**Selecting from crystals of space group P-3m1 that contain nitrogen a crystal of given minimum direct gap**

Which of 12 crystals of space group P-3m1 that contain nitrogen attains a minimum direct gap of 0.726 eV, within a tolerance of 0.040 eV? Candidates are calculated in turn, at the PBEsol level in FLEUR. The crystal structures had previously been relaxed with PBE.

The candidates, together with their mean atomic mass, already known, are set out below.

```
candidate  mean atomic mass (u)
AlIn2N3                   49.77
ScAlInN3                  38.13
CaMg2N2                   23.34
ScInBN3                   35.43
Ga2InN3                   49.38
SrMg2N2                   32.85
YScInN3                   48.45
YAl2N3                    30.82
Mg2CdN2                   37.81
YIn2N3                    60.09
LaIn2N3                   68.43
ScGaInN3                  45.25
```

The choice is guided by earlier results for crystals of space group P-3m1 that contain nitrogen, in which the minimum direct gap is mostly smaller where the mean atomic mass is higher.

For ScAlInN3, the first crystal calculated, the minimum direct gap is 1.369 eV. This is too high, so a crystal with a higher mean atomic mass is taken next: YIn2N3, whose mean atomic mass is 60.09 u. It gives 0.748 eV. This is the crystal that was looked for, and no further candidates need be examined.